Task: find which of 14 crystals of space group Immm has a density of 6.058 g/cm³, within 0.300 g/cm³. The density is calculated for one candidate at a time with r2SCAN in VASP 6.6.1.

The following table gives the mean atomic mass of every candidate, known in advance.

\begin{tabular}{lr}
\hline
candidate & mean atomic mass (u) \\
\hline
Y2TaP3O & 67 \\
ZrGe3O8 & 36 \\
Ti4VCN4 & 31 \\
Pt2Mo & 162 \\
Ga8Pb3 & 107 \\
Zr2Hf3N5 & 79 \\
CoPt2Si6 & 69 \\
ZrGe2O6 & 37 \\
Zr2Ti2NbN5 & 44 \\
TiTa2NbO8 & 53 \\
Ta2GeC & 112 \\
GaSnBr5 & 84 \\
Ca2PdO3 & 39 \\
GaIn2Te2Se & 106 \\
\hline
\end{tabular}

The choice is guided by earlier results for crystals of space group Immm: a higher mean atomic mass there mostly comes with a higher density.

The first candidate is GaIn2Te2Se, with a density of 6.473 g/cm³.

The result lies above the target, so the search moves to a lower mean atomic mass. Zr2Hf3N5, at 79 u, gives 11.169 g/cm³.

Zr2Hf3N5 runs against the heuristic: its result lies further from the target. Other factors than mean atomic mass matter, so the search continues. To lower the result, ZrGe3O8 is tried, with a lower mean atomic mass of 36 u. It gives 5.878 g/cm³.

The search stops here, since this crystal matches 6.058 g/cm³.